Let me now determine at which strain along [100] under uniaxial stress the density of CoB (Pnma) equals 7.712 g/cm³ to within 0.004 g/cm³. I calculate it with PET-OMAD-S, running UPET. Runs are possible at -1, 0, +1 and +2 %, and at no other settings.

The first run, at -1 %, gives 7.737 g/cm³. The value so far is too high. Since stretching a crystal usually lowers its density, I move to 0 %, which gives 7.710 g/cm³.

This is close enough to the target of 7.712 g/cm³, and the search ends after two runs. Interpolated between the runs, the setting for exactly 7.712 g/cm³ comes to about -0.07 %.